Which of 13 crystals of space group P1 has a band gap of 1.0 eV, within 0.1 eV? The band gap is calculated for one candidate at a time with PBE in Quantum ESPRESSO 7.5. For each candidate, the formation energy from earlier calculations is as follows.

| candidate | formation energy (eV/atom) |
|---|---|
| Si2GeSn3S12 | -0.3412 |
| In5BAs4P2 | -0.0632 |
| Li3TaTe4O12 | -1.5100 |
| Al3Ga5O12 | -2.1645 |
| Li3VTe4O12 | -1.4263 |
| WO3 | -2.1199 |
| Y2AlGa2InN6 | -0.8344 |
| In4As2PN | -0.0475 |
| ZnAl2P2I2 | -0.3590 |
| Hf4As2BrClO4 | -2.1855 |
| Ba3SrIn4O10 | -2.0627 |
| Li3NbTe4O12 | -1.4816 |
| In4Sb2AsP | -0.1494 |

Candidates are selected according to a trend among crystals of space group P1: earlier results show that a higher formation energy mostly goes with a smaller band gap.

1. The first calculation, of WO3, yields 2.9 eV.
2. Too high, so the search turns to a higher formation energy, choosing Y2AlGa2InN6 (-0.8344 eV/atom), which gives 2.1 eV.
3. To lower the result, In4As2PN, with a higher formation energy of -0.0475 eV/atom, is calculated next: 0.0 eV.
4. From the last two results, a linear estimate gives a formation energy of about -0.4222 eV/atom. The closest candidate left is ZnAl2P2I2 (-0.3590 eV/atom), which gives 0.9 eV.

The search ends here, as this crystal fulfils the requirement.